### Setting the share of Ti replaced by Hf for a given density of Ti3VO8 (C2/m)

This page records a search for the share of Ti replaced by Hf that gives Ti3VO8 (C2/m) a density of 4.5 g/cm³, within 0.2 g/cm³. All runs were made with PBEsol in Quantum ESPRESSO 7.5. Only the settings 0, 33.3, 66.7 and 100 % can be used for the runs.

A starting run at 66.7 % yields 7.2 g/cm³. This lies above the target. To see which way to go, a second run is made at 0 %, which gives 4.4 g/cm³. The result lies close enough to the target, and no further runs are needed. In total, two runs were made.